For AlGaIn2P4 (I-4), we need the biaxial strain in the (100) plane at which its density comes to 4.17 g/cm³ within 0.01 g/cm³. We find it with PET-MAD-S 1.6 runs in UPET. Only the settings -2, -1, 0, +1 and +2 % are available for runs.

At 0 %, the first result is 4.09 g/cm³. The value so far is too low. Since stretching a crystal usually lowers its density, the next run uses -1 %, which gives 4.12 g/cm³. From a straight line through the two latest results, the target should lie near -2.7 %. The closest setting, -2 %, gives 4.17 g/cm³. The target of 4.17 g/cm³ is thus met within the tolerance after three runs.